The aim here is to find the strain along [0001] under uniaxial stress at which BiFeO3 (R3c) has a uniaxial stress of 0.653 GPa, within 0.100 GPa. The uniaxial stress was calculated with PBE in the unnamed code. The setting can take only the values -1.6, -0.8, +0.8 and +1.6 %, and no other values were available for the calculations.

The first run, at -0.8 %, gives -0.803 GPa. Our value is too low. We know that more stretching needs more tensile stress, so the next setting to try is +1.6 %, and it yields 1.223 GPa.

A straight line through the last two runs reaches the target at about +0.92 %. The nearest available setting is +0.8 %, which gives 0.680 GPa. This value is close enough to the target of 0.653 GPa, and no further runs are needed.